We look for a crystal with a volume per atom of 32.854 Å³ within 0.700 Å³ among 14 crystals of space group P3m1. Each candidate gets its own SevenNet-0 calculation in SevenNet. The table below lists the known mean atomic mass of each candidate.

| candidate | mean atomic mass (u) |
|---|---|
| TaWCN | 97.7 |
| MnCdSe2 | 81.3 |
| Mg3MnZn2O6 | 29.6 |
| Zr2Cu3Ag | 80.2 |
| Zn3BeSe4 | 65.1 |
| MgHfN2 | 57.7 |
| InNi2CuBi | 100.9 |
| Al3InN4 | 31.5 |
| Ga2BiAs | 105.8 |
| Si2GeSn | 61.9 |
| Cd2TeSe | 107.8 |
| Si2GeC | 35.2 |
| CoNiMoSi6 | 42.5 |
| YScTi2O6 | 32.6 |

We let earlier results guide the choice: for crystals of space group P3m1, the volume per atom is mostly larger where the mean atomic mass is higher. Si2GeC comes first. Its volume per atom is 15.831 Å³. Too low, so we turn to a higher mean atomic mass and pick InNi2CuBi (100.9 u). The result is 17.405 Å³. We need a higher mean atomic mass and take Cd2TeSe, with 107.8 u. It returns 33.136 Å³. That matches the target 32.854 Å³ within the tolerance, and the search stops at this crystal after three runs.